# Identification of a crystal with a specified density among crystals of two elements

The aim is to identify which of 14 crystals of two elements has a density of 5.8 g/cm³, within 0.3 g/cm³. The density is calculated for one candidate at a time with PET-OMat-S in UPET.

The mean atomic mass is known for all candidates, as shown in the table.

| candidate | structure | mean atomic mass (u) |
|---|---|---|
| Zr2Cd | I4/mmm | 98.29 |
| V2C | Fd-3m | 37.96 |
| MgO2 | fluorite | 18.77 |
| Sr3Ca | Cu3Au type | 75.73 |
| Ru5Si3 | P6_3/mcm | 73.70 |
| Ni3Sn | Fm-3m | 73.70 |
| AuPt3 | Cu3Au type | 195.55 |
| Fe2Pd3 | I4/mmm | 86.19 |
| LaFe5 | P6/mmm | 69.69 |
| Ta6Al7 | R-3m | 98.04 |
| TaZn3 | Cu3Au type | 94.27 |
| ZnAs | Pbca | 70.15 |
| FeS | P4/nmm | 43.95 |
| SiSn | P6_3mc | 73.40 |

For crystals of two elements, earlier results indicate that the density is mostly higher where the mean atomic mass is higher. The candidates are chosen on this basis.

Starting with TaZn3, a value of 10.3 g/cm³ was obtained.

To bring the value down, the search moved to a lower mean atomic mass: V2C, with 37.96 u, gave 5.6 g/cm³.

The target is met by V2C, at 5.6 g/cm³. The search required two runs.